Using PBE in VASP, we searched for the biaxial strain in the (001) plane at which the in-plane stress of BaTiO3 (cubic perovskite) came to -6.44 GPa, within 0.60 GPa. For this question, the available settings were -2, -1, +1 and +2 %, and each run used one of these values.

The first setting tried was +2 %, and the result was 5.53 GPa. At this point the value was too high. From physics, more stretching needs more tensile stress. Following this, -1 % was run next and gave -3.24 GPa.

From a straight line through the two most recent runs, the target lay at about -2.1 %. The next run was made at -2 %, the nearest available setting, and gave -6.84 GPa. With -6.84 GPa at -2 %, the target was met after three runs.